The pressure at which the lattice parameter b of Ge2SiN4 (Cc) reaches 9.4373 Å, within 0.0100 Å, is determined from PBEsol calculations performed with GPAW 26.7.0. The accessible settings were limited to 0, 4, 8 and 16 GPa, and no intermediate values were considered.

At 16 GPa, a value of 9.2861 Å is obtained.

The current value was too low. Given that pressure usually shortens the lattice parameters, a run at 4 GPa was carried out, and 9.4331 Å was found. The target of 9.4373 Å is thus met within the tolerance, and no further runs were required.